### On the thickness of a film with (001) faces required for a target work function in MnSe (rock salt)

This section determines the thickness of a film with (001) faces at which the work function of MnSe (rock salt) reaches 4.367 eV, within 0.020 eV. The answer is obtained from PBE calculations in SIESTA. The crystal structures had been relaxed beforehand with PBEsol. The available runs are restricted to the settings 5.2, 7.9, 10.5 and 13.1 Å.

A first calculation at 7.9 Å gives 4.156 eV. The value is too low, but one run alone does not indicate the direction of change, so a second run follows at 13.1 Å, giving 3.919 eV. The last step moved away from the target, so the next run is at 5.2 Å, on the other side. It gives 4.376 eV. With this result the target of 4.367 eV is met within the tolerance, and the search ends.

All calculations are collected in the following table, in order of execution.

```
thickness (Å)  work function (eV)
7.9                         4.156
13.1                        3.919
5.2                         4.376
```